The goal: among 9 sheets that contain molybdenum, find an electron affinity of 4.274 eV. Within 0.020 eV is fine. The electron affinity comes from rev-vdW-DF2, run in Quantum ESPRESSO 7.5, candidate by candidate. We already know the mean nearest-neighbour distance of each candidate from earlier calculations. Here they are.

```
candidate,form,mean nearest-neighbour distance (Å)
MoTeSe,single layer,2.61
MoSe2,"turned 180°, Se over a hollow",2.54
WMoSe4,single layer,2.54
MoTe2,4 layers,2.73
MoBr2O2,single layer,2.04
MoS2,3 layers,2.41
WMoS4,single layer,2.41
WMoTe4,2 layers,2.74
Mo2Te3Se,2 layers,2.64
```

Earlier results on sheets that contain molybdenum tell us something. Mean nearest-neighbour distances and electron affinities mostly move in opposite directions there. A larger mean nearest-neighbour distance points to a smaller electron affinity. That guides the search.

Let's begin with MoSe2. We get 4.137 eV. Below target. Next is WMoS4, whose mean nearest-neighbour distance is smaller, at 2.41 Å. We get 4.274 eV. So this is the crystal we were looking for.